The search concerns which of 12 films with (010) faces has an ionisation energy of 5.6 eV to within 0.1 eV. Candidates are evaluated one by one using LAK in VASP. Prior to these calculations, all structures were relaxed with r2SCAN.

For each candidate, the band gap obtained in earlier calculations is summarised in the table below.

| candidate | crystal structure | film | band gap (eV) |
|---|---|---|---|
| BiSI(010) | Pnma | 8.3 Å | 2.498 |
| B4PN3(010) | Cm | 6.8 Å | 1.841 |
| PbSO3(010) | P2_1/m | 5.4 Å | 3.737 |
| NaNO2(010) | Imm2 | 13.6 Å | 2.337 |
| MgHf2O5(010) | Cmcm | 10.3 Å | 3.796 |
| OsP2(010) | Pnnm | 14.7 Å | 0.855 |
| Cd3Te2Se(010) | Imm2 | 20.2 Å | 1.483 |
| LiBO2(010) | P2_1/c | 10.9 Å | 5.899 |
| Zn2BeTeS2(010) | Imm2 | 7.8 Å | 2.056 |
| Al3AsPN(010) | Imm2 | 7.4 Å | 1.232 |
| MgZn2O3(010) | Imm2 | 19.4 Å | 2.181 |
| NbVO5(010) | Cm | 9.3 Å | 2.060 |

For films with (010) faces, it is known from earlier results that the ionisation energy is mostly higher where the band gap is larger. This relation is applied when candidates are chosen.

LiBO2(010) is calculated first and gives 6.8 eV.

A smaller band gap is sought next because the value is too high, and PbSO3(010), with a band gap of 3.737 eV, gives 6.5 eV.

As the result is too high, MgZn2O3(010) is calculated next, its band gap of 2.181 eV being smaller. It yields 6.4 eV.

Since this result is too high, a crystal with a smaller band gap is selected next: OsP2(010), with 0.855 eV, which gives 5.7 eV.

This result is within the tolerance, so this crystal was identified as the one sought.